This section describes how I searched for the share of N replaced by P at which the mean nearest-neighbour distance of BN (P6_3/mmc) equals 1.553 Å within 0.020 Å, with calculations at the rev-vdW-DF2 level in VASP 6.6.1. Only 0, 33.3, 66.7, 83.3 and 100 % can be used as settings.

I started at 83.3 %, which gives 1.723 Å.

This is above the target, and a single run does not show which way to go, so I made a second run at 33.3 %. It gives 1.539 Å.

The value is within the tolerance, so the search was complete after two runs.